Among 9 crystals that contain silicon, we look for one that reaches a maximum zone-centre phonon frequency without LO shift of 1141.61 cm⁻¹, within 20.00 cm⁻¹, calculating each candidate with MACE-MPA-0+D3(BJ) in MACE 0.3.16. The following table shows the mean atomic mass, known in advance for every candidate.

| candidate | mean atomic mass (u) |
|---|---|
| Si4SnC5 (I-4m2) | 29.1 |
| MgSiP2O8 (Amm2) | 20.2 |
| SiCO4 (F-43m) | 17.3 |
| CdAg2SiTe4 (I-42m) | 108.3 |
| SnSiO4 (C222_1) | 35.1 |
| Mg2SiSnO6 (Cm) | 29.1 |
| SiO2 (P4_12_12) | 20.0 |
| SnSiO4 (C2) | 35.1 |
| HfSiGe2O8 (P3m1) | 40.0 |

Among crystals that contain silicon, a higher mean atomic mass mostly goes with a lower maximum zone-centre phonon frequency without LO shift, as earlier results show. The search uses this to choose its candidates.

We begin with SnSiO4 (C222_1) and obtain 978.86 cm⁻¹. The result lies below the target. We therefore turn to SiO2, whose mean atomic mass of 20.0 u is lower, and obtain 1145.23 cm⁻¹. The crystal thus fulfils the condition, and the search ends after two runs.